This section seeks the strain along [11-20] under uniaxial stress at which AlN (wurtzite) attains a minimum direct gap of 5.08 eV, to within 0.01 eV, using rSCAN as implemented in VASP 6.6.1. Calculations are available only at -2.25, -1.5, -0.75 and 0 %, so the answer can be given only in terms of these settings.

Starting at 0 %, the first run returns 4.97 eV. With the first run at one end of the range producing a value that was too low, only settings lying on one side were left to examine. Of these, -1.5 % came next, and the result was 5.08 eV. This lies within the tolerance of the target, and the search therefore ends here.